At which strain along [001] under uniaxial stress does the uniaxial stress of Li3VO4 (Pnma) reach 1.99 GPa, within 0.20 GPa? We answer this with PBEsol calculations in VASP. The choice is restricted to the settings -3, -1.5, +1.5 and +3 %, since runs are possible at these values only.

A first calculation at -1.5 % yields -0.75 GPa.

So far the value is too low. Since more stretching needs more tensile stress, the next run moves to the side that this points to, with +3 %, and gives 1.89 GPa. This meets the tolerance, and the search ends here, having taken two runs in total.